### Progress on finding a wanted elastic constant C44 among crystals of three elements

This report follows a search among 12 crystals of three elements. The target is an elastic constant C44 of 44.99 GPa within 3.00 GPa, and we calculate each candidate with PBE+D3(BJ) in CP2K. The following table collects the mean nearest-neighbour distance of the candidates from earlier calculations.

```
candidate         structure  mean nearest-neighbour distance (Å)
GePb4C3               P-43m                                2.419
Ga2TeSe               P-3m1                                2.517
SrAgAs             P6_3/mmc                                2.852
GeSn4C3               P-43m                                2.300
Al2PN                 P-4m2                                2.057
AlIn2P3               I-4m2                                2.464
In2SeS                  R3m                                2.605
LiMgSn         half-Heusler                                2.760
LaInTe3                P3m1                                2.951
CsPbBr3    cubic perovskite                                3.212
K2BaS2                P-3m1                                3.101
GaInO3             P6_3/mmc                                2.013
```

Among crystals of three elements, a larger mean nearest-neighbour distance mostly goes with a lower elastic constant C44, according to earlier results. The search uses this to pick candidates. For SrAgAs, the first candidate, we get 31.03 GPa. The result is too low, so we move to a crystal with a smaller mean nearest-neighbour distance: In2SeS, with 2.605 Å. It gives 10.67 GPa. The result for In2SeS moves away from the target, against the rule of thumb, so mean nearest-neighbour distance does not decide everything. We continue the search. We are below the target and move to a smaller mean nearest-neighbour distance: Al2PN, at 2.057 Å, yields 90.63 GPa. A linear estimate from the last two results suggests a mean nearest-neighbour distance of roughly 2.370 Å. The closest remaining candidate is GePb4C3, with 2.419 Å, whose calculation yielded 44.45 GPa. With this result the crystal matches 44.99 GPa, and the search stops after four runs.